The question is which share of Ga replaced by In gives GaAlP2 (R3m) a band gap of 1.47 eV, allowing 0.01 eV. It is settled by PBE calculations in VASP 6.6.1. The data cover the settings 0, 33.3, 66.7 and 100 % and no others.

Starting at 100 % yields 1.40 eV. Too low a value at the very first setting, which lies at one end of the range, leaves settings on one side only. Of these, 33.3 % is tried next and gives 1.55 eV. The last two runs, joined by a straight line, point to roughly 69 %. 66.7 % is the closest setting available and yields 1.47 eV. With that, the result lies within the tolerance, and the search stops after three runs.

In the table that follows, each run is given in the order it was carried out.

| share replaced (%) | band gap (eV) |
|---|---|
| 100 | 1.40 |
| 33.3 | 1.55 |
| 66.7 | 1.47 |